Among 10 crystals of space group Pnma that contain lead, one is sought whose formation energy equals -0.41 eV/atom to within 0.08 eV/atom. Candidates are calculated in turn with PBEsol, using VASP. Known in advance for all candidates is the mean atomic mass, as listed here:

```
candidate,mean atomic mass (u)
CsPbBr3,115.96
RbPbI3,134.67
PbZrO3,69.28
SrInPb,136.55
CsPbI3,144.16
PbH2,69.74
CsPbCl3,89.29
CrPbO4,53.87
CaPb2,151.49
Pb3AsN,142.11
```

Within crystals of space group Pnma that contain lead, earlier calculations show that a higher formation energy mostly accompanies a higher mean atomic mass. Candidates are chosen with this in mind.

PbZrO3 is calculated first and gives -2.57 eV/atom. Being too low, this result points to a crystal with a higher mean atomic mass. The choice falls on CsPbI3 (144.16 u), which yields -1.21 eV/atom. The value lies below the target. The search therefore turns to CaPb2, whose mean atomic mass of 151.49 u is higher, and obtains -0.37 eV/atom. This crystal therefore meets the requirement, and the search ends.